Among 12 films that contain zinc, one with a surface energy within 0.050 J/m² of 0.987 J/m² is sought. Calculations are performed with PBE in the unnamed plane-wave code for a single candidate at a time. Values of the mean nearest-neighbour distance from earlier calculations are listed below for all candidates.

| candidate | crystal structure | film | mean nearest-neighbour distance (Å) |
|---|---|---|---|
| ZnSnN2(100) | Pca2_1 | 5.9 Å | 1.9703 |
| ZrZnAgC2(100) | I-4m2 | 4.1 Å | 2.0527 |
| Zn3Cd3TeSe3S2(10-10) | P31m | 6.3 Å | 2.4243 |
| ZnSiBi2(11-20) | R3m | 6.8 Å | 2.6598 |
| ZnCdSe2(11-20) | R3m | 4.2 Å | 2.4543 |
| Zn2NiPd(110) | Pmmm | 8.6 Å | 2.5288 |
| ZnNiSe2(11-20) | R-3m | 5.4 Å | 2.4561 |
| ZnCd4Te5(100) | Imm2 | 9.2 Å | 2.7481 |
| MgZn3O4(11-20) | R-3m | 6.1 Å | 2.0068 |
| Mg3Zn2O5(001) | Immm | 22.7 Å | 2.1039 |
| ZnPb(110) | CsCl type | 10.4 Å | 3.0971 |
| ZnCdSb4(110) | F222 | 9.2 Å | 2.7693 |

Earlier results for films that contain zinc show that those with a larger mean nearest-neighbour distance mostly have a lower surface energy. This guides the choice of candidates.

1. The search begins with ZnCdSe2(11-20), which gives 0.199 J/m².
2. As the result falls short of the target, the next candidate should have a smaller mean nearest-neighbour distance. ZnSnN2(100), at 1.9703 Å, is chosen and yields 1.021 J/m².

This result matches the target within the tolerance, so the crystal is the one being looked for. The search required two runs.